Calculations with G0W0@LDA, run in ABINIT 10.8.3, are used here to find the biaxial strain in the (110) plane that brings the minimum direct gap of RbZnF3 (cubic perovskite) to 8.730 eV within 0.030 eV. Structural relaxation was done beforehand, with PBEsol. The search is confined to -1, 0, +1 and +2 %, as these are the only settings at which runs can be made.

The first run, at 0 %, gives 8.814 eV. The value is above the target. With a single point the direction is unclear, so the next run is at −1 %, giving 8.875 eV. Drawing a straight line through the last two results points to roughly +1.4 %. The closest setting on offer, +1 %, yields 8.668 eV. Neither 0 % nor +1 % lands within the tolerance, although these neighbouring settings give results on either side of 8.730 eV. The nearer one is +1 %, with 8.668 eV. Interpolating in a straight line, the target would be reached at about +0.6 %.

Laid out in order, the runs described above look like this.

```json
[
  {"strain (%)": 0, "minimum direct gap (eV)": 8.814},
  {"strain (%)": -1, "minimum direct gap (eV)": 8.875},
  {"strain (%)": 1, "minimum direct gap (eV)": 8.668}
]
```